The question is which of 8 crystals of three elements reaches a band gap of 2.581 eV, give or take 0.100 eV. Each candidate gets its own PBE0 calculation in the unnamed code. The geometries come from an earlier relaxation with r2SCAN.

The table below gives the mean atomic mass for all candidates, known in advance.

```
candidate  structure  mean atomic mass (u)
GeBi2Te4       I-4m2                143.00
Rb2MnS2         Ibam                 58.00
InAgS2          R-3m                 71.70
Ga2In3As5       Imm2                 85.85
Si3GeO8         P321                 23.74
MgZnO2          C2/m                 30.42
AgGaS2          R-3m                 60.43
Al2PN            R3m                 24.74
```

Looking at earlier results for crystals of three elements, we see that a higher mean atomic mass usually comes with a smaller band gap. That tells us where to look.

The first candidate is Si3GeO8, which gives 7.473 eV. Since the result is above the target, we pick Ga2In3As5 with its higher mean atomic mass of 85.85 u. That gives 1.196 eV. A straight line through the last two results puts the target at a mean atomic mass of about 72.15 u. The closest remaining candidate is InAgS2, at 71.70 u, and it gives 2.612 eV. So the search stops here: this crystal is the one, found after three runs.